The strain along [001] under uniaxial stress is sought at which PdPtTe4 (P2_1/c) has a density of 9.49 g/cm³, to within 0.01 g/cm³. The density is calculated with LDA using SIESTA. Calculations are available only at the following settings: -2.4, -1.2, 0, +1.2 and +2.4 %.

Starting at 0 %, the calculation returns 9.42 g/cm³. It is known that stretching a crystal usually lowers its density. As the value was too low, the search moved to -2.4 %, and the result was 9.49 g/cm³. The result agrees with the target of 9.49 g/cm³ within the tolerance, so no further runs were made.